Adjustment of pressure to set the lattice parameter a of Ti3NbSi2Ge2 (Pmmm)

The lattice parameter a of Ti3NbSi2Ge2 (Pmmm) was to be brought to 3.6142 Å, within 0.0050 Å, by choice of the pressure. The runs used r2SCAN in VASP 6.6.1. Only the settings 0, 4, 8 and 16 GPa were available for the runs.

The run at 8 GPa came first and gave 3.5855 Å. The value so far was too low. Since pressure usually shortens the lattice parameters, the next run used 0 GPa, which gave 3.6412 Å. A linear estimate from the last two runs put the target at about 3.9 GPa. The run was made at 4 GPa, the nearest available, and gave 3.6122 Å. With this the target was reached within the tolerance. The search took three runs in total.